At which strain along [11-20] under uniaxial stress does the volume per atom of Cs4BaBr6 (R-3c) come to 46.5 Å³, within 0.1 Å³? This is determined below with PET-MAD-S 1.6 in UPET. The settings considered here are restricted to 0, +1.2, +2.4 and +3.6 %.

A first calculation at 0 % gives 45.7 Å³.

It is known that stretching a crystal usually gives it more volume. With the current value too low, the calculation was therefore repeated at +2.4 %, which yielded 46.3 Å³.

A linear estimate from the last two runs places the target near +3.2 %. The closest setting available is +3.6 %, and it yields 46.5 Å³.

With this value, the target of 46.5 Å³ is met within the tolerance, so the search was ended after three runs.